### Cu3AsSe4 (I-42m) and pressure: a step-by-step search for a wanted lattice parameter a

Suppose we want the lattice parameter a of Cu3AsSe4 (I-42m) to be 5.415 Å, within 0.005 Å. At which pressure does this happen? We find out through calculations with LDA, run in Quantum ESPRESSO 7.5. Only 0, 1.5, 3 and 6 GPa are available as settings for the runs, and any answer must be chosen from among them.

Our first calculation, at 0 GPa, yields 5.473 Å. With a value that is too high, we can use what physics tells us to pick the next setting. In this case pressure usually shortens the lattice parameters, which points toward 3 GPa, and that setting gives 5.413 Å. That result is close enough to the target, 5.415 Å, and the search ends after two runs. For a more precise answer, interpolation between the runs puts exactly 5.415 Å at about 2.90 GPa.